Screening crystals of space group I4_1/amd for a target band gap

This memo tracks a search over 16 crystals of space group I4_1/amd. Target band gap: 1.9 eV, within 0.3 eV. Runs use HSE06@PBE in GPAW, one crystal at a time. Structures were not relaxed in these runs. They had been relaxed earlier with r2SCAN. The table lists the known mean atomic mass of each candidate.

| candidate | mean atomic mass (u) |
|---|---|
| YSbO4 | 45.8 |
| AuF | 108.0 |
| AuBr | 138.4 |
| BaWO4 | 64.2 |
| BSbO4 | 32.8 |
| SiGe2 | 57.8 |
| LuPO4 | 45.0 |
| ZrO2 | 41.1 |
| AuCl | 116.2 |
| Ag2PbO2 | 91.0 |
| LiInS2 | 46.5 |
| SnO2 | 50.2 |
| LiInO2 | 38.4 |
| LiAlO2 | 16.5 |
| NaBiTe2 | 121.8 |
| LiInSe2 | 69.9 |

In earlier results for crystals of space group I4_1/amd, mean atomic mass and band gap mostly move in opposite directions. A higher mean atomic mass points to a smaller band gap. The next candidate is picked on that basis.

1. The first run is on NaBiTe2. It gives 0.8 eV.
2. Below target. Next candidate: AuF, whose mean atomic mass is lower at 108.0 u. Result: 1.3 eV.
3. A linear estimate puts the target at about 91.4 u in mean atomic mass. The nearest candidate left is Ag2PbO2, with 91.0 u. Result: 1.9 eV.

This is the crystal that was looked for. The search ends after three runs.